From a set of 10 crystals that contain niobium, a crystal with a longitudinal speed of sound of 6.84 km/s, within 0.10 km/s, is to be found. For this, PET-MAD-S 1.6 calculations in UPET 0.3.1 are carried out on one candidate after another.

The table below lists the mean nearest-neighbour distance of each candidate, as obtained in earlier calculations.

```
candidate   structure  mean nearest-neighbour distance (Å)
TaNb4N5            Cm                                 2.22
Ti2TaNbSi8         Cm                                 2.49
NbWSi4           C2/m                                 2.63
HfNbCN           P3m1                                 2.24
Nb6AlAs          Pm-3                                 2.66
NbWSiC           Pmm2                                 2.31
Hf3Ti2NbC6       C2/m                                 2.24
NbPb2          P6_222                                 3.02
HfNb2C       P6_3/mmc                                 2.43
NbVN2             P-6                                 1.96
```

Earlier results show a trend for crystals that contain niobium: those with a larger mean nearest-neighbour distance mostly have a lower longitudinal speed of sound. Candidates are chosen with this in mind.

For NbVN2, the first candidate, the result is 8.92 km/s.

To bring the result down, a candidate with a larger mean nearest-neighbour distance is needed. The next calculation is for NbWSiC, with a mean nearest-neighbour distance of 2.31 Å, and gives 6.15 km/s.

A linear estimate through the last two points indicates a mean nearest-neighbour distance of about 2.22 Å for the target. The remaining candidate nearest to this is TaNb4N5, at 2.22 Å, which gives 7.52 km/s.

The result lies above the target. Moving to a larger mean nearest-neighbour distance, the next candidate is HfNbCN (2.24 Å), which gives 6.80 km/s.

With this result inside the tolerance, the search identifies this crystal as the one sought.